The aim here is to find the share of Ni replaced by Co at which Ni4Si3Ge (Pm) has a density of states near the Fermi level of 0.28 states/eV per atom, to within 0.01 states/eV per atom, using PBE in GPAW 26.7.0. The geometries were taken from an earlier relaxation carried out with PBEsol. The choice is restricted to the settings 0, 25, 50 and 75 %, since runs are possible at these values only.

At 25 %, the starting point, the result is 0.31 states/eV per atom.
The result lies above the target. To learn which way to go, we add a run at 50 %, which gives 0.36 states/eV per atom.
A linear estimate through the two most recent results points to about 10 %. At 0 %, the nearest setting available, we get 0.28 states/eV per atom.
This meets the tolerance, and the search ends here, having taken three runs in total.